## The formation energy of crystals that contain lithium: locating a target value

Calculations with r2SCAN in GPAW 26.7.0 are used to search 12 crystals that contain lithium for one with a formation energy of -1.118 eV/atom, within 0.060 eV/atom. Only one candidate is calculated at a time. Earlier calculations give the volume per atom of the candidates, which is tabulated below.

| candidate | volume per atom (Å³) |
|---|---|
| LiBr (CsCl type) | 21.8 |
| NaLiSiH6 (F-43m) | 9.5 |
| LiI (wurtzite) | 33.3 |
| CsLiS (P6_3/mmc) | 27.9 |
| LiAu5 (F-43m) | 19.3 |
| Li2PtCl6 (Fm-3m) | 23.7 |
| Li2ZnGeSe2S2 (Fmm2) | 21.4 |
| LiCuH2 (P4/mmm) | 8.0 |
| CaLiGaAs2 (P3m1) | 21.3 |
| LiLu2Pt (Heusler) | 20.1 |
| BaLiBi (P-6m2) | 34.0 |
| LiCu2P2 (I4/mmm) | 14.3 |

Earlier results for crystals that contain lithium show that those with a larger volume per atom mostly have a lower formation energy. This is used to guide the choice of the next candidate. LiCu2P2 is calculated first. The result is -0.379 eV/atom. A value above the target calls for a crystal with a larger volume per atom. The choice falls on Li2PtCl6 (23.7 Å³), which yields -1.104 eV/atom. This crystal meets the target within the tolerance, and no further candidates are examined after two runs.